# Screening crystals that contain sodium for a target maximum zone-centre phonon frequency without LO shift

Among 13 crystals that contain sodium, the search looks for a maximum zone-centre phonon frequency without LO shift of 154.43 cm⁻¹, within 10.00 cm⁻¹. Each candidate is calculated in turn with r2SCAN in GPAW 26.7.0. The table lists the mean nearest-neighbour distance of every candidate, taken from earlier calculations.

| candidate | mean nearest-neighbour distance (Å) |
|---|---|
| Na2CdSiS4 (I-42m) | 2.34 |
| NaGa4 (I4/mmm) | 2.68 |
| NaGe3 (Cu3Au type) | 3.00 |
| NaAlGe (half-Heusler) | 2.74 |
| NaAg2 (cubic Laves) | 2.96 |
| NaGaS2 (I4/mcm) | 2.50 |
| KNaAl2Ge2 (P4mm) | 2.82 |
| NaGaSe2 (I4/mcm) | 2.62 |
| NaMg2AlSe4 (I-42m) | 2.49 |
| KNa2PS4 (I-42m) | 2.39 |
| Na3Hg (Fm-3m) | 3.31 |
| NaBiSe2 (R-3m) | 2.98 |
| Na2CdSnSe3S (Cm) | 2.56 |

Earlier results show a pattern for crystals that contain sodium. Those with a larger mean nearest-neighbour distance mostly have a lower maximum zone-centre phonon frequency without LO shift, which guides the next pick.

The first candidate is NaBiSe2. Its maximum zone-centre phonon frequency without LO shift comes out at 168.97 cm⁻¹. That is too high, so a crystal with a larger mean nearest-neighbour distance is next: NaGe3, at 3.00 Å. It gives 229.19 cm⁻¹. For NaGe3, the result moved away from the target. Mean nearest-neighbour distance does not tell the whole story, so the search continues. Since the result is too high, we go to a larger mean nearest-neighbour distance: Na3Hg, at 3.31 Å, gives 151.63 cm⁻¹. This is the crystal the search was for, and no further candidate is checked.